For HgZnTe2 (R3m), the thickness of a film with (11-20) faces is sought at which the minimum direct gap equals 1.01 eV to within 0.01 eV. Each run uses PBE in VASP 6.6.1. Calculations are available only at 4.5, 6.8, 9.1 and 11.3 Å.

The first run, at 4.5 Å, gives 1.67 eV. Settings on only one side remain after the first run, at an extreme setting, returned a value that is too high. Running 9.1 Å next gives 1.01 eV. This meets the target of 1.01 eV within the tolerance, and no further runs are needed.